The pressure at which CdZnS2 (P-4m2) reaches the wanted density

Our aim was to tune the pressure until the density of CdZnS2 (P-4m2) came within 0.01 g/cm³ of 4.69 g/cm³. All runs were done in VASP with PBEsol. Only the settings 0, 1.5, 3 and 4.5 GPa were possible for the runs.

The first run, at 0 GPa, gives 4.59 g/cm³. Our current value is too low. From physics we expect that pressure raises the density. Following that, we chose 3 GPa, and it gave 4.78 g/cm³.

From a straight line through the last two runs we expect the target at about 1.6 GPa. The nearest setting is 1.5 GPa, giving 4.69 g/cm³. This meets the target of 4.69 g/cm³ within the tolerance, which ends the search.